Finding the strain along [100] under uniaxial stress that gives SrCaZrTiO6 (I-4) a chosen uniaxial stress

Using the unnamed code with LDA, runs at several values of the strain along [100] under uniaxial stress are made until the uniaxial stress of SrCaZrTiO6 (I-4) is within 0.40 GPa of 2.40 GPa. Runs are available only at the following settings: -2, -1, +1 and +2 %.

The first calculation is done at −2 % and comes out at −4.52 GPa. The value so far is too low. Since more stretching needs more tensile stress, the next setting to try is −1 %, and it gives −2.23 GPa.

A linear estimate based on the last two runs suggests +1.0 %. Since +1 % is the nearest setting available, that is where the next run goes. It gives 2.18 GPa. This result is close enough to the target of 2.40 GPa, and the search stops after three runs.